# Finding the pressure that gives TiAl (P4/mmm) a desired shortest interatomic distance

This section seeks the pressure at which TiAl (P4/mmm) attains a shortest interatomic distance of 2.625 Å, to within 0.008 Å, using LDA as implemented in the unnamed code. Calculations are available only at -2, -1, 0, 0.9, 2.1, 4.5, 9, 15, 22.5 and 30 GPa, so the answer can be given only in terms of these settings.

A first calculation at 0 GPa gives a value of 2.768 Å.

The value obtained so far is too high, and since pressure usually brings the atoms closer together, the next run was placed at 4.5 GPa, which gave 2.738 Å.

A linear estimate based on the last two runs puts the target near 21.45 GPa. Since the closest setting available is 22.5 GPa, the run is made there, with a result of 2.648 Å.

The last two runs, joined by a straight line, suggest that the target lies at about 27.10 GPa. The next run therefore uses 30 GPa, the nearest setting available, and gives 2.622 Å.

The result is thus within the tolerance, which concludes the search after four runs.